Out of 14 crystals of four elements, we look for a crystal whose mean nearest-neighbour distance comes to 2.60 Å, allowing 0.03 Å. Its mean nearest-neighbour distance is computed candidate by candidate with PBE in CP2K.

The following table gives the known mean atomic mass of each candidate.

```
candidate,structure,mean atomic mass (u)
MnCo2RuPb2,P-3m1,114.7
Sr2SiCO6,R32,31.1
TaNiSi2Ge2,F222,73.5
TiRu2MoSi2,Pmc2_1,67.0
AlIn3SbAs3,Pmm2,89.7
SiGe2PbSe5,Cm,86.2
CoRuSi2Ge2,R-3m,60.2
TiRu2BiO6,R3,55.5
MgSn2Se2S,P-3m1,75.3
BaHf2PbO6,Pmm2,79.8
HfNbCN,P4/mmm,74.4
Sr4TaRhO8,C2/m,54.5
AlGaIn2O6,P-6m2,42.2
Na2Al3AgO6,C2/m,27.6
```

Since earlier results for crystals of four elements show that a higher mean atomic mass mostly goes with a larger mean nearest-neighbour distance, the mean atomic mass of each candidate serves as a guide in choosing which one to try.

1. Our first calculation is for BaHf2PbO6, and it returns a mean nearest-neighbour distance of 2.21 Å.
2. Since the value lies below the target, we turn to a crystal with a higher mean atomic mass, namely MnCo2RuPb2 with 114.7 u, and obtain 2.68 Å.
3. That result is too high, so a crystal with a lower mean atomic mass comes next: AlIn3SbAs3, whose mean atomic mass is 89.7 u. It gives 2.61 Å.

With that, the search is over, since this crystal matches the target within the tolerance after three runs.